The aim is to find, among 8 crystals of space group P6_3/mmc, one with a minimum direct gap of 0.4 eV, within 0.1 eV. Candidates are calculated one by one with revPBE+D3(BJ) in CP2K 2026.2. Each candidate's mean atomic mass is available in advance, as listed here.

\begin{tabular}{lr}
\hline
candidate & mean atomic mass (u) \\
\hline
AlInS3 & 47.60 \\
InSe & 96.90 \\
AlInO3 & 37.96 \\
GaS & 50.89 \\
GaSe & 74.35 \\
InTe & 121.21 \\
C & 12.01 \\
AlN & 20.49 \\
\hline
\end{tabular}

For crystals of space group P6_3/mmc, previous results link a higher mean atomic mass to a smaller minimum direct gap in most cases, which informs the next choice. The search starts with GaSe, which gives 0.9 eV. Since the value is above the target, a candidate with a higher mean atomic mass follows: InSe, at 96.90 u. Result: 0.4 eV. This is the crystal that was looked for, after two runs.